Log: screening crystals of space group Pmm2 that contain sulfur by volume per atom

Target: a volume per atom of 26.6 Å³, within 0.5 Å³, among 15 crystals of space group Pmm2 that contain sulfur. Calculations are PET-MAD-S 1.6 in UPET, one candidate per run.

The mean atomic mass is already known for every candidate and is listed below.

| candidate | mean atomic mass (u) |
|---|---|
| Mg3ZnSeS3 | 39 |
| ScGeBiTe2S2 | 92 |
| Ge2SeS | 64 |
| CdPb3Te3S | 144 |
| Cd2Hg2SeS3 | 100 |
| CdHg3Te3S | 141 |
| Mg2Zn2Te3S | 74 |
| Zn2Hg2SeS3 | 88 |
| BeCdSeS | 58 |
| Zr2CdPbS6 | 69 |
| Cd4TeSe2S | 96 |
| Mg3CdTe2SeS | 69 |
| Sn2Pb2TeSeS2 | 115 |
| CaZr2PbS6 | 62 |
| YGaH2S2 | 37 |

From what I have seen before for crystals of space group Pmm2 that contain sulfur, the mean atomic mass and the volume per atom tend to rise together. I pick candidates on that basis.

The first candidate is ScGeBiTe2S2, and its volume per atom comes out as 29.3 Å³. The result is above the target, so I picked Mg2Zn2Te3S, with a lower mean atomic mass of 74 u. Result: 28.3 Å³. By a straight line through the last two points, the target lies at a mean atomic mass of about 43 u. Of the candidates left, Mg3ZnSeS3 is closest with 39 u. It gives 22.7 Å³. The result is below the target, so I picked BeCdSeS, with a higher mean atomic mass of 58 u. Result: 20.8 Å³. Against the rule of thumb, BeCdSeS took the result further from the target, which shows the mean atomic mass is not all that matters. To bring the value up I chose Zr2CdPbS6, whose mean atomic mass of 69 u is higher. Its result is 26.5 Å³. Good enough: this crystal meets the target, and it took five runs.